Runs with PBE in VASP determine the thickness of a film with (110) faces at which YCu (CsCl type) has a density of states near the Fermi level of 0.80 states/eV per atom, within 0.01 states/eV per atom. Runs are possible at 7.4, 9.8, 12.3 and 14.8 Å only.

The search begins at 7.4 Å, which yields 0.92 states/eV per atom. The first result, from a setting at the end of the range, lies above the target. The remaining settings all lie on one side, and the search picks 9.8 Å from them. This run returns 0.85 states/eV per atom. The last step moved the right way but not far enough, so the next run goes further, to 12.3 Å. It gives 0.80 states/eV per atom. This result is close enough to 0.80 states/eV per atom, and the search ends after three runs.